The question is which of 8 crystals of space group I4/m has a transverse speed of sound of 3.88 km/s, within 0.07 km/s. The transverse speed of sound is calculated with PET-OMAD-S in UPET 0.3.1, one candidate at a time.

From earlier calculations, the mean nearest-neighbour distance of each candidate is already known:

| candidate | mean nearest-neighbour distance (Å) |
|---|---|
| ZrHf4N5 | 2.2325 |
| Li4WO4 | 1.8856 |
| ScAg4 | 2.8812 |
| Ni4Mo | 2.5036 |
| Ti5S4 | 2.4360 |
| Ni4W | 2.5051 |
| Sc4AlN5 | 2.1553 |
| B2Te5 | 2.3890 |

The choice is guided by a trend seen in earlier results for crystals of space group I4/m: a larger mean nearest-neighbour distance mostly goes with a lower transverse speed of sound. Starting with ScAg4, the result is 2.12 km/s. That is too low, so a crystal with a smaller mean nearest-neighbour distance comes next: Ti5S4, whose mean nearest-neighbour distance is 2.4360 Å. It gives 3.76 km/s. Based on a straight line through the previous two results, a mean nearest-neighbour distance of about 2.4034 Å should do it. That makes B2Te5 (2.3890 Å) the best choice left, and it gives 2.12 km/s. Here B2Te5 breaks the rule of thumb, moving away from the target, so more than mean nearest-neighbour distance matters. To bring the value up, Li4WO4 is next, as its mean nearest-neighbour distance is smaller (1.8856 Å). The result is 3.87 km/s. This crystal matches 3.88 km/s within tolerance, which ends the search.